Here we search among crystals. There are 10 crystals of space group Pa-3 to choose from. We want an elastic constant C44 of 49 GPa (within 6 GPa). Each calculation uses VASP 6.6.1 with r2SCAN and covers one candidate.

Earlier calculations give the volume per atom of each candidate. They are listed below.

| candidate | volume per atom (Å³) |
|---|---|
| SiO2 | 7.32 |
| PdAs2 | 18.26 |
| PdP2 | 15.75 |
| AlSb | 27.07 |
| AlAs | 21.14 |
| IrO2 | 9.82 |
| PdSe2 | 20.22 |
| PtTe2 | 24.53 |
| GeO2 | 8.66 |
| NiP2 | 13.39 |

Among crystals of space group Pa-3, a larger volume per atom mostly goes with a lower elastic constant C44. This guides our choice. First up: PtTe2. We get an elastic constant C44 of 29 GPa. With the result below the target, the search moved to AlAs, whose volume per atom is smaller at 21.14 Å³, and obtained 51 GPa. This crystal meets the target, 49 GPa, and we stop after two runs.